# Finding the biaxial strain in the (001) plane at which Li3Bi (Fm-3m) has the density we want

Take Li3Bi (Fm-3m). We change its biaxial strain in the (001) plane until the density is 5.09 g/cm³, within 0.01 g/cm³. The calculations are PBEsol, done in GPAW. The catch is that runs exist for -1.2, 0, +1.2 and +2.4 % and for nothing in between.

First try: 0 %. That gives 5.14 g/cm³.

The value came out too high. What we know is that stretching a crystal usually lowers its density. So +1.2 % is the sensible next step. It gives 5.09 g/cm³.

This is close enough to 5.09 g/cm³. We are done, after two runs.